**NiCu5 (C2/m): volume per atom against biaxial strain in the (001) plane**

Which biaxial strain in the (001) plane gives NiCu5 (C2/m) a volume per atom of 10.777 Å³, within 0.020 Å³? This is found by calculation, with LDA in CP2K. Calculations are limited to -2.25, -1.5, -0.75 and 0 %.

At -2.25 %, the first calculation gives 10.578 Å³. -1.5 % is tried next because the value so far is too low and stretching a crystal usually gives it more volume. The result is 10.680 Å³.

A straight line through the two latest points meets the target at roughly -0.79 %. Next is -0.75 %, the nearest available, giving 10.783 Å³. That is within the tolerance, so the search ends here.

All runs described above, in the order they were made:

```
strain (%)  volume per atom (Å³)
-2.25                     10.578
-1.5                      10.680
-0.75                     10.783
```